We determine the pressure for which the volume per atom of Al3InAs4 (P-43m) comes to 23.847 Å³, within 0.080 Å³, by a sequence of calculations with MACE-MPA-0 in MACE. At settings other than 0, 1.5, 3 and 6 GPa, no runs could be done.

The calculation at 0 GPa serves as a starting point and gives 24.758 Å³.

It is known that pressure lowers the volume per atom. With the current value too high, the search therefore moves to 3 GPa, where the result is 23.842 Å³.

This lies within the tolerance, and the search ends after two runs.

Interpolating between the calculated points, exactly 23.847 Å³ would be reached at about 2.98 GPa.